Using PET-OMat-S in UPET, candidates among 11 crystals that contain aluminium are calculated one by one until one has a transverse speed of sound within 0.1 km/s of 2.8 km/s. Earlier calculations give the following values of volume per atom for the candidates.

```
candidate    structure  volume per atom (Å³)
ZrAl2Sn           Pmm2                20.370
Ti4Al7Rh          Pmmm                15.667
TiAl4Ni           Amm2                14.701
YAl4N5            R-3m                 9.636
AlB4P5              Cm                13.311
Mg2AlCuTe4       I-42m                31.147
SrAlPt           P-6m2                25.060
Al4InN5           Immm                 9.402
TiAlCoNi          Pmmm                12.640
AlGa6Sb4As3        R3m                27.393
TiTaAl6           C2/m                15.915
```

Guide for the choice: in earlier results for crystals that contain aluminium, the transverse speed of sound is mostly lower where the volume per atom is larger.

The search begins with Ti4Al7Rh, which gives 3.9 km/s.

Too high. Next is ZrAl2Sn, chosen for its larger volume per atom of 20.370 Å³, and it gives 2.8 km/s.

That matches the target of 2.8 km/s, and the search stops after two runs.